For Al5BN6 (P3m1), we are looking for the pressure that gives a density of 3.223 g/cm³ within 0.009 g/cm³. Each run is a MACE-MPA-0 calculation in MACE 0.3.16. The available settings are 0, 2.5, 5, 7.5 and 10 GPa, and nothing in between can be run.

First up is the run at 7.5 GPa, which gives 3.325 g/cm³. Our current value is too high, and pressure raises the density. That tells us which side to search, so the next setting was 5 GPa, giving 3.286 g/cm³. A linear estimate from the last two runs points to about 1.0 GPa. The nearest available setting is 0 GPa, and it gives 3.202 g/cm³. The target sits between the values at 0 GPa and 5 GPa. A run at 2.5 GPa, between those two, gives 3.245 g/cm³. The search ends without a match. The target of 3.223 g/cm³ falls between the results for 0 GPa and 2.5 GPa, two neighbouring settings, yet both miss the tolerance. 0 GPa comes closest at 3.202 g/cm³, and interpolating linearly puts the target at roughly 1.2 GPa.